Searching crystals that contain palladium for a wanted maximum atomic spin moment

The task: among 14 crystals that contain palladium, find one whose maximum atomic spin moment is 2.55 μB, within 0.10 μB. We run LDA in VASP for one crystal at a time. The crystal structures were relaxed beforehand with a different method, PBEsol.

Here is the density of states near the Fermi level of each candidate, as found in earlier calculations.

| candidate | DOS within 0.2 eV of the Fermi level (states/eV per atom) |
|---|---|
| Co2Pd (I4/mcm) | 1.31 |
| FePd (NiAs type) | 0.80 |
| MnPdTe2 (P-3m1) | 0.66 |
| Fe2CoNi4Pd (Pmmm) | 0.79 |
| Ni6PdPt (Pmm2) | 1.87 |
| Fe2NiPd (Pmm2) | 0.92 |
| NiPd3 (C2/c) | 1.76 |
| MnFeNi3Pd3 (P4mm) | 0.75 |
| MnFe3Pd2Pt2 (Pmmm) | 1.37 |
| CoPdGe (P4/nmm) | 1.03 |
| Co3Pd (P-6m2) | 1.03 |
| Mn2PdSe2S (P3m1) | 0.51 |
| FePd (R-3m) | 0.86 |
| Co3Ni3Pd4 (Cm) | 1.24 |

Earlier results for crystals that contain palladium link the two properties the opposite way: a higher density of states near the Fermi level mostly comes with a smaller maximum atomic spin moment. This holds for crystals that contain palladium, and we use it to guide the choice.

Our first calculation is for Co3Pd. It gives 1.66 μB. We are below the target. So we look for a lower density of states near the Fermi level. MnFeNi3Pd3, at 0.75 states/eV per atom, gives 3.51 μB. A straight line through the last two results puts the target at a density of states near the Fermi level of about 0.90 states/eV per atom. Of the crystals left, Fe2NiPd comes nearest, at 0.92 states/eV per atom. It gives 2.60 μB. The search is over after three runs: this crystal is the one we were looking for.